Using LDA calculations in GPAW, one crystal at a time, we look among 11 crystals that contain germanium for a shear modulus of 39.0 GPa, within 4.0 GPa. From earlier calculations we have the mean nearest-neighbour distance for each candidate. These values are shown below.

| candidate | structure | mean nearest-neighbour distance (Å) |
|---|---|---|
| GeSe | rock salt | 2.754 |
| GeTe | R3m | 2.814 |
| MoSiGe | I4mm | 2.600 |
| SiGe | R-3m | 2.378 |
| SiGe2 | Pmn2_1 | 2.393 |
| VSiGe | I4mm | 2.561 |
| SiGe3 | P-4m2 | 2.403 |
| Si4Ge3C | P-43m | 2.132 |
| Cs2Ge2Br3Cl3 | Cm | 2.762 |
| GeSe | R3m | 2.647 |
| TiTaGe2 | Amm2 | 2.676 |

For crystals that contain germanium, earlier results indicate that mean nearest-neighbour distance and shear modulus mostly run against each other. A larger mean nearest-neighbour distance tends to mean a smaller value of shear modulus, and we let this steer the search. First we calculate TiTaGe2 and obtain a shear modulus of 48.1 GPa. This is too high, so we turn to a crystal with a larger mean nearest-neighbour distance: GeSe (rock salt), whose mean nearest-neighbour distance is 2.754 Å. It gives 52.0 GPa. Contrary to our rule of thumb, GeSe (rock salt) takes us further from the target. Clearly the mean nearest-neighbour distance does not decide everything, and the search goes on. We are above the target and therefore move to a larger mean nearest-neighbour distance. For GeTe, at 2.814 Å, we find 37.1 GPa. With this result the search ends, since the crystal matches the target of 39.0 GPa.